A search of crystals that contain silicon for a prescribed density

The target is a density of 13.180 g/cm³, with a tolerance of 0.200 g/cm³, and the candidates are 9 crystals that contain silicon. Their density is calculated individually with PBEsol in Quantum ESPRESSO. Known values of the mean atomic mass for the candidates are as follows.

```
candidate,structure,mean atomic mass (u)
LaIr3SiGe,P6_3/mmc,136.0
SnSiO4,P2_1/c,35.1
Si3GeO8,P-4,23.7
Si4Ge3C,Amm2,42.8
Mn2CoSi,F-43m,49.2
Si5Ge4C,R3m,44.3
TiNiSi,Pnma,44.9
WSiC2,Pmn2_1,59.0
WSiC2,Pmc2_1,59.0
```

Within crystals that contain silicon, those with a higher mean atomic mass have in earlier results mostly shown a higher density. The next candidate is chosen with this in mind.

The first candidate is TiNiSi, whose density comes out as 5.825 g/cm³.

This is too low, so a crystal with a higher mean atomic mass is taken next: LaIr3SiGe, with a mean atomic mass of 136.0 u. It gives 13.313 g/cm³.

The crystal thus meets the target of 13.180 g/cm³, and no further candidate is examined.